The target is a band gap of 1.65 eV for Li2GeS3 (Cc), with a tolerance of 0.02 eV. The setting varied is the share of S replaced by Se. Each run uses PBE in GPAW. Calculations are available only at 0, 33.3, 66.7, 83.3 and 100 %.

A first calculation at 33.3 % yields 1.91 eV. The target is lower than this. To learn which way to go, a second run is made at 83.3 %. It yields 1.64 eV. This value is close enough to the target. The search is complete.